Band gap of Si (diamond) as a function of pressure

At which pressure does the band gap of Si (diamond) reach 0.461 eV, within 0.005 eV? We answer this with LDA calculations in Quantum ESPRESSO 7.5. All crystal structures had been relaxed with PBEsol prior to these calculations. The accessible settings are restricted to 0, 1.5, 3, 4.5 and 6 GPa.

The run at 4.5 GPa returns 0.410 eV. Since the result is too low and a single run fixes no direction, 6 GPa is tried next and gives 0.385 eV.

A linear estimate from the last two runs points to about 1.4 GPa. We run the nearest setting, 1.5 GPa, and obtain 0.459 eV. The result lies within tolerance, so the search stops after three runs.

The table below lists every run in chronological order.

```
pressure (GPa)  band gap (eV)
4.5                     0.410
6                       0.385
1.5                     0.459
```